The minimum direct gap of 10 crystals of four elements is calculated one by one with PBEsol (Quantum ESPRESSO) until one reaches 0.70 eV within 0.09 eV. Crystal structures were relaxed with r2SCAN before these calculations. Known mean atomic mass for all candidates:

| candidate | structure | mean atomic mass (u) |
|---|---|---|
| KZr2BiO6 | Fm-3m | 52.65 |
| TaAlPb2O6 | Pmm2 | 71.83 |
| NaCNO | R3m | 16.25 |
| HgPb3Se2S2 | Cm | 130.53 |
| Ba2Sn3PbO9 | P4/mmm | 65.47 |
| ZrHf2TiO8 | P2 | 52.01 |
| Sc2Ge2Te3S2 | Cm | 75.79 |
| Sc2PbB2S7 | R32 | 45.26 |
| LaTa2AlSe8 | C2 | 96.63 |
| ScGaIn2N4 | Cm | 50.04 |

For crystals of four elements, earlier results give a trend: where the mean atomic mass is higher, the minimum direct gap is mostly smaller. The choice of candidates follows this.

Began with Ba2Sn3PbO9, which gives 1.52 eV. Above target. The next candidate, Sc2Ge2Te3S2, has a higher mean atomic mass of 75.79 u and returns 0.64 eV. Accepted as the crystal looked for. Total: two runs.